For HfO2 (P4_2/nmc), the biaxial strain in the (001) plane is to be found at which the mean nearest-neighbour distance equals 2.0547 Å to within 0.0020 Å. The question is answered by calculations with PBE, using VASP. No settings other than -3, -2, -1 and 0 % were considered in the calculations.

The value obtained in the first run, at 0 %, is 2.0635 Å.

The next run used -2 %, which gave 2.0432 Å. This setting was chosen on the side indicated by physics, since stretching a crystal usually moves its atoms apart and the preceding value was too high.

A linear estimate through the last two results gives about -0.9 %. The closest available setting, -1 %, is used next and yields 2.0535 Å.

The deviation from the target is within the tolerance. The search was therefore closed.